Calculations with PET-OMAD-S, run in UPET, are used to locate the biaxial strain in the (010) plane at which the volume per atom of Y2ScNbO7 (Cm) comes to 15.792 Å³, with a tolerance of 0.020 Å³. Calculations are available at -2.4, -1.2, 0, +1.2 and +2.4 % and at no other settings.

A first calculation is made at 0 % and returns 15.553 Å³. With the current result too low, the next step follows from the fact that stretching a crystal usually gives it more volume. That step is +1.2 %, and its value is 15.673 Å³. A straight line through the last two runs reaches the target at about +2.4 %. The nearest available setting is +2.4 %, which gives 15.795 Å³. The target of 15.792 Å³ is thereby met within the tolerance, after three runs in all.